### Selecting among crystals of four elements by band gap

This section follows a search through 14 crystals of four elements for a band gap of 2.6 eV, with a tolerance of 0.2 eV, where each candidate was calculated in turn with HSE06 in VASP. The geometries were taken from an earlier relaxation with r2SCAN. Each candidate's mean atomic mass, available before the search, appears in the table below.

```
candidate   structure  mean atomic mass (u)
Hf2NbVO8         Cmm2                 52.40
Al3GaSb3As         Pm                 73.86
SiGeSn2O8        Pmmm                 38.84
Sc2SiSnO7          Cm                 31.70
InB5Sb4As2       P3m1                 67.15
HfIn2CdO6       P-6m2                 61.65
V2GaBiO8          P-1                 42.38
SiGeSnO6           P2                 35.05
ZrTi2Pb3O9         Pm                 63.50
Al3InSbN3          Pm                 44.94
CdCu2GeTe4         P1                102.82
MgAl2AgAu2      P-3m1                 96.68
Al3GaSb3As       Amm2                 73.86
Ti2GePbO6        P4mm                 47.16
```

Among crystals of four elements, a higher mean atomic mass has mostly gone along with a smaller band gap in earlier results, which served as a guide in this search.

The search begins with MgAl2AgAu2, which gives a band gap of 0.0 eV. The value is too low, which points to a crystal with a lower mean atomic mass, and InB5Sb4As2, whose mean atomic mass is 67.15 u, yields 0.0 eV. As the result falls short of the target, SiGeSn2O8, with a lower mean atomic mass of 38.84 u, is calculated next and gives 3.0 eV. From a straight line through the last two results, the target should lie at a mean atomic mass of about 42.61 u. Among the remaining crystals, V2GaBiO8, at 42.38 u, is closest and gives 3.1 eV. Contrary to the rule of thumb, V2GaBiO8 takes the value further from the target, which shows that the mean atomic mass does not decide everything, and the search continues. Since the result lies above the target, the next candidate has a higher mean atomic mass. It is Ti2GePbO6, at 47.16 u, and it gives 2.5 eV. This is the crystal the search was looking for, so no further candidates were examined.